### Finding a crystal with a chosen band gap among crystals that contain tin

Consider 14 crystals that contain tin. Using PBE in CP2K, we calculate the band gap candidate by candidate until one reaches 2.8 eV within 0.1 eV. We start from structures that had already been relaxed with r2SCAN.

Before any calculation, the mean atomic mass of all candidates is known. It is listed below.

| candidate | mean atomic mass (u) |
|---|---|
| Ag2Au3Sn (C2/m) | 154.2 |
| InSn (P3m1) | 116.8 |
| Sr2TiSnO6 (Pmm2) | 43.8 |
| Si11Sn (C2) | 35.6 |
| Zn4SiSnO8 (I-4) | 38.3 |
| SnO2 (rutile) | 50.2 |
| Cu4SnAs4 (P-43m) | 74.7 |
| CdSnO3 (R-3) | 55.8 |
| Ge4SnTe4Se (Cm) | 99.9 |
| Nb3Sn (Cu3Au type) | 99.4 |
| SnSiO3 (P2/c) | 39.0 |
| SiGeSnO6 (Cc) | 35.0 |
| Si2Ge3SnN8 (Pm) | 36.1 |
| Si3Sn (P-4m2) | 50.7 |

Earlier results for crystals that contain tin show that mean atomic mass and band gap mostly move in opposite directions, so that a higher mean atomic mass tends to go with a smaller value of band gap. We use this to guide the choice among the candidates. The search opens with SnO2, whose band gap is 0.9 eV. We are below the target and therefore move to a lower mean atomic mass. For SiGeSnO6, at 35.0 u, we find 2.8 eV. The result meets the condition, so this is the crystal sought, found after two runs.